## In search of the right share of In replaced by Al: the mean nearest-neighbour distance of InSe (P6_3/mmc)

At which share of In replaced by Al does the mean nearest-neighbour distance of InSe (P6_3/mmc) come to 2.6433 Å, within 0.0100 Å? I tried to answer this with HSE06+D3 calculations in VASP 6.6.1. The settings available to me were limited to 0, 62.5, 75 and 100 %.

At 62.5 %, the result is 2.4613 Å.

Too low, but a single run does not show which way the value moves. A second run at 0 % gives 2.6393 Å.

That result lies within the tolerance, so two runs were all it took.